Here 12 films with (100) faces are searched for a minimum direct gap of 3.457 eV, within 0.090 eV. LDA runs in VASP take them one after another. Candidates and their mean nearest-neighbour distance, from earlier calculations:

| candidate | crystal structure | film | mean nearest-neighbour distance (Å) |
|---|---|---|---|
| TiO2(100) | Pbcn | 6.8 Å | 1.829 |
| GaIn2P3(100) | Imm2 | 8.0 Å | 2.387 |
| Zn4CdSe5(100) | I-4m2 | 6.0 Å | 2.402 |
| SiO2(100) | P4_12_12 | 4.9 Å | 1.623 |
| Zr2TeSO2(100) | P2_1 | 17.4 Å | 2.253 |
| Al3As2P(100) | I-4m2 | 3.9 Å | 2.338 |
| LaLuO3(100) | Pnma | 11.8 Å | 2.167 |
| AlGa3O6(100) | – | 12 Å, Al at the surface | 1.841 |
| CaMoS2Cl(100) | I-4m2 | 7.6 Å | 2.406 |
| Zn5TeS4(100) | I-4m2 | 3.9 Å | 2.244 |
| ZrHfO4(100) | Pmmn | 7.1 Å | 1.997 |
| Hf3Ti2O10(100) | – | 9 Å, Ti at the surface | 1.962 |

Earlier results for films with (100) faces show that a larger mean nearest-neighbour distance mostly goes with a smaller minimum direct gap. This guides the choice.

The first candidate is Zn4CdSe5(100). Its minimum direct gap comes out as 1.599 eV. Too low. A crystal with a smaller mean nearest-neighbour distance comes next: ZrHfO4(100), at 1.997 Å. It gives 3.482 eV. Done in two runs: this crystal is the one that was looked for.